Runs with PBEsol in VASP are used to find a crystal with a surface energy of 0.45 J/m², within 0.03 J/m². There are 10 films that contain tin to choose from, and they are calculated one at a time.

The following table gives the mean nearest-neighbour distance of each candidate. The values come from earlier calculations.

```
candidate,crystal structure,film,mean nearest-neighbour distance (Å)
CdSnAs2(11-20),R-3m,8.0 Å,2.709
TiSnO4(010),Cmmm,6.7 Å,1.945
GeSnO4(100),Cmmm,6.5 Å,1.894
Sn2Pb3Te3Se2(010),Imm2,9.4 Å,2.990
SnO2(100),Pbcn,4.7 Å,1.984
CdSnP2(11-20),R3m,6.2 Å,2.479
SnPbSe2(11-20),R-3m,4.3 Å,2.758
Cs2SnBrCl5(100),I4mm,7.4 Å,2.704
GeSn3(001),C2/c,6.0 Å,2.851
Cu2AgSn(100),Pmn2_1,6.7 Å,2.673
```

Within films that contain tin, the surface energy is mostly lower where the mean nearest-neighbour distance is larger. This rule from earlier results directs the search. The search starts with CdSnAs2(11-20). The result is 0.59 J/m². The target is lower than this. A larger mean nearest-neighbour distance is needed. GeSn3(001), with 2.851 Å, yields 0.44 J/m². The tolerance is met. The search ends after two runs.